# The longitudinal speed of sound across crystals of space group Cm and the search for a desired value

To identify, among 10 crystals of space group Cm, a crystal with a longitudinal speed of sound of 4.05 km/s to within 0.09 km/s, PET-OMat-S calculations in UPET are carried out for one candidate after another.

The mean nearest-neighbour distance of every candidate is already known from previous calculations. The values are as follows.

```
candidate	mean nearest-neighbour distance (Å)
Ga4In2AsN5	2.05
Cu3AgPt	2.57
TaNb3VN5	2.17
Zn4Be2Te3Se3	2.43
Cd4Te2SeS	2.70
Al4BiSb3	2.71
Al3Ga3As4P2	2.43
Al2In4As3P3	2.52
Hf4TeSe2S5	2.60
GaIn5As6	2.60
```

Which candidate to try is decided with reference to crystals of space group Cm, for which earlier work shows that a larger mean nearest-neighbour distance is mostly accompanied by a lower longitudinal speed of sound.

Starting with Cd4Te2SeS, one obtains a longitudinal speed of sound of 3.35 km/s. Being too low, the result points towards a smaller mean nearest-neighbour distance. The choice falls on Hf4TeSe2S5 (2.60 Å), which gives 3.45 km/s. The next candidate, Al2In4As3P3, has a smaller mean nearest-neighbour distance, namely 2.52 Å, since the last result was too low. Its value is 4.76 km/s. A straight line through the last two results puts the target at a mean nearest-neighbour distance of about 2.56 Å. Of the remaining candidates, Cu3AgPt comes nearest (2.57 Å), and it gives 4.01 km/s. This is the crystal that was looked for, and no further candidates need be examined.